# The transverse strain of V3Al3N8 (P-6) as a function of strain along [1-100] under uniaxial stress

For V3Al3N8 (P-6), the task is to locate the strain along [1-100] under uniaxial stress that gives a transverse strain of -0.32 %, with a tolerance of 0.06 %. The runs are done with PBEsol in VASP. The calculations can only be run at the following settings: -1.6, -0.8, +0.8 and +1.6 %.

The first run, at +1.6 %, gives -0.62 %. As a crystal that is stretched in one direction usually shrinks across it, and the present value is too low, the search moves towards -0.8 %. With this setting we obtain 0.30 %.

The linear estimate from the last two runs is about +0.82 %. The nearest available setting is +0.8 %, and there the value is -0.31 %. With -0.31 % at +0.8 %, the target of -0.32 % is met, and the search ends after three runs.